**Search among crystals of two elements by minimum direct gap**

A minimum direct gap of 6.272 eV, within 0.300 eV, is the target for a search among 12 crystals of two elements. Each candidate is calculated in turn with PBE0@PBE in GPAW 26.7.0. The calculations were performed on structures relaxed in advance with PBEsol.

Each candidate is listed below with its known mean atomic mass.

```
candidate,structure,mean atomic mass (u)
Al2O3,C2/c,20.4
Rb3Sb,P6_3/mmc,94.5
CsCl,CsCl type,84.2
ZrO2,P2_1/c,41.1
SiO2,P3_221,20.0
SrF2,Pnma,41.9
AlN,wurtzite,20.5
PbSe,rock salt,143.1
Al2O3,R-3c,20.4
SiGe,P-3m1,50.4
PbCl2,fluorite,92.7
GaP,zinc blende,50.3
```

The choice is guided by earlier results for crystals of two elements, in which a higher mean atomic mass mostly came with a smaller minimum direct gap. Calculation of the first candidate, Rb3Sb, yields 1.423 eV. A lower mean atomic mass is sought because the last value is too low. The candidate ZrO2 (41.1 u) is taken and gives 6.369 eV. The crystal sought is thereby found, and no further candidates are examined.